Among 15 crystals of space group C222 that contain oxygen, one was sought with a density of 2.442 g/cm³, within 0.200 g/cm³. The LDA calculations, run in VASP, took one candidate at a time. The mean atomic mass was already known for every candidate, as the table below lists.

```
candidate  mean atomic mass (u)
Ge2SnO6                      40
TiGe2O6                      32
Nb3WO8                       49
Si2SnO6                      30
Si2GeO6                      25
ZrSi2O6                      27
Ti3SnO8                      33
ZrGe2O6                      37
ZrHfTi2O8                    41
ZrHfSi2O8                    38
Nb3VO8                       38
Zr2HfTiO8                    45
NbW3O8                       64
NbV3O8                       31
TiSi2O6                      22
```

Previous calculations on crystals of space group C222 that contain oxygen had shown a tendency for the density to be higher when the mean atomic mass was higher. That tendency guided which candidate came next. The calculation for ZrHfSi2O8, the first candidate, gave 5.660 g/cm³. That was too high, so the next candidate had a lower mean atomic mass: TiSi2O6, with 22 u. It gave 2.387 g/cm³. That was close enough to 2.442 g/cm³, so this crystal was the one the search had been looking for. It took two runs.